We searched for the pressure that brought the maximum zone-centre phonon frequency without LO shift of SnSb (P6/mmm) to 162 cm⁻¹, to within 2 cm⁻¹, using r2SCAN calculations in VASP. Only a fixed set of settings was available for the simulations: 0, 1.5, 3 and 6 GPa.

At 0 GPa, the starting point, the result was 126 cm⁻¹. Since the first run, at one end of the settings, had landed too low, the remaining candidates all lay on one side of it. The calculation at 3 GPa followed and returned 147 cm⁻¹. Drawing a straight line through the two latest results suggested about 5.1 GPa. The nearest setting, 6 GPa, gave 163 cm⁻¹. That was close enough to 162 cm⁻¹, and the search ended after three runs.